**Crystals that contain zirconium with a chosen band gap**

Search among 14 crystals that contain zirconium for a band gap of 0.74 eV, within 0.10 eV. Each band gap is calculated separately, with PBE in CP2K. Before these calculations, the structures were relaxed with r2SCAN. The mean atomic mass is known for all of them. It is listed below.

```
candidate   structure  mean atomic mass (u)
ZrNb3Mo2C3       P3m1                 66.43
Zr3TaGe2C2       Cmm2                 77.99
Zr2Ta3NbN3         Cm                 95.58
ZrIn2PbO6         R32                 62.41
KZr2BiO6        Fm-3m                 52.65
ZrSi2GeO8          P3                 29.00
Ba3ZrTi2O9       Pmm2                 49.53
Zr2HfTiO8       I-42m                 44.73
Zr2NbAlO8         I-4                 35.86
ZrHf2Pb3O9       Amm2                 80.92
ZrNb2MoN4          Cm                 53.63
ZrNbRe2          C2/m                139.14
ZrO2         fluorite                 41.07
NaLaZrHfO6      F-43m                 52.76
```

The choice rests on earlier results for crystals that contain zirconium. In these, the band gap mostly falls as the mean atomic mass rises.

Ba3ZrTi2O9 is calculated first. It gives 2.09 eV. Too high. Next comes a crystal with a higher mean atomic mass, Zr3TaGe2C2 (77.99 u). Result: 0.00 eV. Linear estimate from the last two results: a mean atomic mass of about 67.91 u. The nearest remaining candidate is ZrNb3Mo2C3 (66.43 u). Result: 0.00 eV. Since the result is too low, the next candidate has a lower mean atomic mass. This is ZrNb2MoN4, with 53.63 u. Its result: 0.00 eV. Too low. Next comes a crystal with a lower mean atomic mass, KZr2BiO6 (52.65 u). Result: 0.68 eV. This crystal matches the target 0.74 eV. The search stops after five runs.